The strain normal to the plane of Cs2LiYCl6 (Fm-3m) is to be brought to -0.4 %, within 0.1 %, by choice of the biaxial strain in the (110) plane. Runs at several settings are calculated with PBE in VASP. Runs may be carried out at -1, -0.5, +0.5 and +1 %, and at no other settings.

At -1 %, a value of 0.8 % is found in the first run.

Because a crystal that is stretched in a plane usually gets thinner across it, a value that is too high indicates on which side the next setting should lie. The setting +0.5 % was taken and yielded -0.4 %.

The result lies close enough to the target, and no further runs are needed. In total, two runs were made.